For InP (zinc blende), which pressure brings the minimum direct gap to 1.531 eV, within 0.030 eV? We calculate it with SCAN, using VASP. The settings we can actually compute are 0, 2, 4 and 8 GPa, and no others.

The first calculation is at 0 GPa, and it gives 0.989 eV. The first run used a setting at the end of the range. Its result was too low. Only settings on one side remain. The next run uses 4 GPa. It gives 1.289 eV. From the last two runs, a straight line gives about 7.2 GPa. Closest available is 8 GPa, which gives 1.531 eV. The result matches 1.531 eV within the tolerance, which ends the search after three runs.